Dependence of the mean nearest-neighbour distance of Sr2ZrSnO6 (P4/m) on biaxial strain in the (001) plane

To locate the biaxial strain in the (001) plane that brings the mean nearest-neighbour distance of Sr2ZrSnO6 (P4/m) to 2.1892 Å (tolerance 0.0020 Å), we carried out a series of rigid-ion Morse calculations with LAMMPS. Calculations are available only at the following settings: -1, 0, +1 and +2 %.

At 0 %, the calculation gives 2.1781 Å. It is known that stretching a crystal usually moves its atoms apart. As the value so far was too low, the search moved to +1 %, where the result was 2.1892 Å. With the target of 2.1892 Å reproduced within the tolerance, the search is complete.